# Adjusting the strain along [1-100] under uniaxial stress to reach a target transverse strain in Ba3Si6N2O12 (P-3)

Our goal is a transverse strain of -0.245 % for Ba3Si6N2O12 (P-3), within 0.050 %, and the setting we can change is the strain along [1-100] under uniaxial stress. We find it by running PET-MAD-S 1.6 calculations in UPET. It helps to know from the start that runs are possible only at -2, -1, +1 and +2 % and at no setting in between.

The search starts at +2 %, where the result is -0.503 %.

The value so far is too low. We know that a crystal that is stretched in one direction usually shrinks across it, so the next setting should lie on the side this points to. We try +1 %, which gives -0.262 %. We have reached -0.245 % within the tolerance, and the search ends here.